## Finding the share of Si replaced by Sb that gives Si3C (P-4m2) a chosen lattice parameter a

The question is which share of Si replaced by Sb brings the lattice parameter a of Si3C (P-4m2) to 3.46 Å, within 0.01 Å. Calculations with PBE in VASP 6.6.1 answer it. The set of possible settings is limited to 0, 3.33, 8.33 and 16.67 %.

At 0 %, the first result is 3.44 Å. The first setting lay at the edge of the range. The resulting value was too low. The search could only continue in one direction. It continued with 8.33 %. The value there is 3.49 Å. The linear estimate from the last two runs is about 3.3 %. The closest setting on offer is 3.33 %. The result is 3.46 Å. This is close enough to 3.46 Å. The search is complete.